The aim here is to find the pressure at which H2C4SN (P2_1/c) attains a minimum optical phonon frequency of 54 cm⁻¹, to within 1 cm⁻¹. The answer comes from calculations with r2SCAN+D3(BJ), run in the unnamed code. Within this study, a crystal can be computed at 0, 2, 4 and 6 GPa only.

At 4 GPa, the starting point, the calculation returns 50 cm⁻¹. The result is too low. To learn which way the value moves, a second calculation is made at 6 GPa, which returns 54 cm⁻¹. The value is acceptably close to 54 cm⁻¹, and no further runs are required.